MgSnSeS (P-6m2): setting the volume per atom by pressure

The question is which pressure brings the volume per atom of MgSnSeS (P-6m2) to 27.4 Å³, within 0.2 Å³. Calculations with rev-vdW-DF2 in VASP answer it. The set of possible settings is limited to 0, 1.5, 3, 4.5 and 6 GPa.

The first run, at 0 GPa, gives 31.2 Å³. So far the result is too high. Since pressure lowers the volume per atom, the next setting is 3 GPa. It gave 27.8 Å³. The last step helped but fell short. At 4.5 GPa, further along, the result is 26.7 Å³. The results for 3 GPa and 4.5 GPa straddle 27.4 Å³. These settings are neighbours. Neither result is close enough. 3 GPa gives the nearest value, 27.8 Å³. A straight line between the two results meets the target near 3.5 GPa.